**Screening crystals of space group P4mm that contain selenium for a target density of states near the Fermi level**

The question was which of 9 crystals of space group P4mm that contain selenium had a density of states near the Fermi level of 0.79 states/eV per atom, within 0.02 states/eV per atom. I calculated the density of states near the Fermi level for one candidate at a time with rev-vdW-DF2 in VASP. I already had the mean atomic mass for all candidates:

| candidate | mean atomic mass (u) |
|---|---|
| CdCu2PbSe4 | 95.32 |
| CdPbSe2 | 119.39 |
| Cu2SeS | 59.53 |
| Co2SeS | 57.22 |
| Fe2TeSe | 79.57 |
| Mn2SeS | 55.23 |
| Cr2SeS | 53.76 |
| Cd3SnTeSe3 | 102.56 |
| Cd4TeSeS2 | 90.04 |

In earlier results for crystals of space group P4mm that contain selenium, the density of states near the Fermi level was mostly lower when the mean atomic mass was higher, which I used to pick the next candidate.

I started with Cd3SnTeSe3, which gave 0.19 states/eV per atom. Too low, so I moved to a lower mean atomic mass and tried Co2SeS, whose mean atomic mass is 57.22 u. The result was 1.09 states/eV per atom. From a linear estimate based on the last two results, the target corresponded to a mean atomic mass of roughly 72.33 u. The closest remaining candidate was Fe2TeSe, at 79.57 u, which gave 0.78 states/eV per atom. That matched the target of 0.79 states/eV per atom within the tolerance, which made this crystal the answer.